**The biaxial strain in the (001) plane at which KLaRu2O6 (Amm2) reaches a target density**

Which biaxial strain in the (001) plane yields a density of 6.112 g/cm³ (within 0.010 g/cm³) for KLaRu2O6 (Amm2)? We answer with MACE-MPA-0 calculations in MACE 0.3.16. Runs are possible at 0, +1.2, +2.4 and +3.6 %, and at no other setting.

The first run, at 0 %, gives 6.245 g/cm³. The current result is too high. We use the fact that stretching a crystal usually lowers its density and choose +1.2 % as the next setting. This run gives 6.176 g/cm³.

The last two runs, joined by a straight line, reach the target near +2.3 %. The run at +2.4 %, the nearest setting, returns 6.105 g/cm³. This matches the target 6.112 g/cm³ within the tolerance, so no further run is needed. The search uses three runs.